### Search among crystals of space group P-3m1 for a given density of states near the Fermi level

Of 11 crystals of space group P-3m1, one is sought whose density of states near the Fermi level comes to 0.330 states/eV per atom, within 0.010 states/eV per atom. Each candidate is calculated in turn with rVV10 in VASP.

The following table lists the volume per atom for every candidate, taken from earlier calculations.

\begin{tabular}{lr}
\hline
candidate & volume per atom (Å³) \\
\hline
CrGa2S4 & 20.8 \\
TiVS4 & 18.7 \\
VSnS4 & 20.9 \\
ReSnSe2S2 & 22.5 \\
ZrVS4 & 20.5 \\
LiHgB2C2 & 10.9 \\
WSnSe2S2 & 22.6 \\
AlBAs2 & 18.9 \\
TaSnSe2S2 & 23.3 \\
ReTeSe & 24.4 \\
HfVS4 & 20.4 \\
\hline
\end{tabular}

For crystals of space group P-3m1, earlier results link a larger volume per atom to a higher density of states near the Fermi level in most cases. The choice of the next candidate follows this trend.

For the first candidate, VSnS4, the density of states near the Fermi level comes out as 0.400 states/eV per atom.

To lower the result, a crystal with a smaller volume per atom is taken: AlBAs2 (18.9 Å³). Its result is 0.376 states/eV per atom.

This is too high, so the next candidate has a smaller volume per atom: TiVS4, at 18.7 Å³. It gives 0.329 states/eV per atom.

The result lies within the tolerance, so this crystal is the one sought. The search took three runs.